At which biaxial strain in the (001) plane does the mean nearest-neighbour distance of Mg3Zn4Se4S3 (Imm2) reach 2.427 Å, within 0.001 Å? Calculations with vdW-DF-cx in SIESTA answer this. Runs are possible only at -4.5, -3, -1.5 and 0 %.

A first run at 0 % yields 2.455 Å. It is known that stretching a crystal usually moves its atoms apart. As the value so far is too high, -1.5 % is chosen next and yields 2.446 Å. The linear estimate from the last two runs is about -4.7 %. The next run uses the nearest available setting, -4.5 %, and gives 2.427 Å. That is close enough to 2.427 Å, and no further runs are made.